### Finding the strain along [001] under uniaxial stress that gives SiO2 (rutile) a target minimum direct gap

This page tracks a search for the strain along [001] under uniaxial stress that brings the minimum direct gap of SiO2 (rutile) to 4.585 eV within 0.020 eV, with each run done in CP2K 2026.2 at the PBEsol level. The calculations can only be carried out at 0, +1, +2 and +3 %, so the answer has to come from among these settings.

The search begins at 0 %, where the value is 4.981 eV. The first run used the setting at the very end of the range, and its result came out too high. That leaves only the settings on one side of it, so the next run used +2 %, which gave 4.724 eV. The linear estimate from the last two runs is about +3.1 %. The closest setting we can use is +3 %, which yields 4.598 eV. The result is within the tolerance, which completes the search after three runs.